At which biaxial strain in its plane does WMoO6 (single layer) have a band gap of 1.507 eV, to within 0.030 eV? Calculations with rVV10 in VASP are used to answer this. As input, the calculations used structures previously relaxed with PBE. At present, the calculations can be carried out at 0, +1.5, +3 and +4.5 % only.

A first run at +3 % comes out at 1.933 eV. Next comes +4.5 %, because the value is too high and one run alone does not tell which way to go. This gives 2.085 eV. The linear estimate through the last two points is about -1.2 %. At 0 %, the nearest setting available, the result is 1.504 eV. Here the result falls within the tolerance around the target 1.507 eV, and the search ends.